Which of 11 crystals of three elements has a density of 5.1 g/cm³, within 0.1 g/cm³? I calculate the density with PBEsol in VASP 6.6.1, one candidate at a time. For all candidates, the mean atomic mass is known in advance:

```
candidate         mean atomic mass (u)
ScTaO4 (P-1)                      48.3
TiSiC (Cmmm)                      29.3
Li5LaSi4 (P4/m)                   28.6
Mg6CuAu (P4/mmm)                  50.8
SiSnSb2 (P4/mmm)                  97.6
CsNbO3 (P4mm)                     54.8
Zr3TiN2 (Pm)                      58.3
Ge3PbTe4 (R3m)                   116.9
Co6NiPd (Pm)                      64.8
Nb2CrSi6 (C222)                   45.1
Mn2PCl (Cm)                       44.1
```

Earlier results for crystals of three elements show that those with a higher mean atomic mass mostly have a higher density. I used this to choose among the candidates.

1. The first candidate is Li5LaSi4, with a density of 2.8 g/cm³.
2. That is too low, so I take a crystal with a higher mean atomic mass next: Co6NiPd, with 64.8 u. It gives 9.8 g/cm³.
3. A linear estimate from the last two results points to a mean atomic mass near 40.5 u. The closest remaining candidate is Mn2PCl, at 44.1 u, which gives 5.1 g/cm³.

After three runs, Mn2PCl reaches the target with 5.1 g/cm³.